For GaP (zinc blende), the strain along [110] under uniaxial stress is sought at which the density equals 3.835 g/cm³ to within 0.004 g/cm³. The runs are done with PBE in GPAW 26.7.0. The available settings are limited to 0, +1.5, +3 and +4.5 %.

The search starts at 0 %, which gives 3.925 g/cm³. So far the value was too high. The next setting, +3 %, lies on the side indicated by the fact that stretching a crystal usually lowers its density. Its result was 3.865 g/cm³. A linear estimate points to roughly +4.5 %, so the next run is at the nearest setting, +4.5 %. It gives 3.837 g/cm³. This is within the tolerance. The search ends after three runs.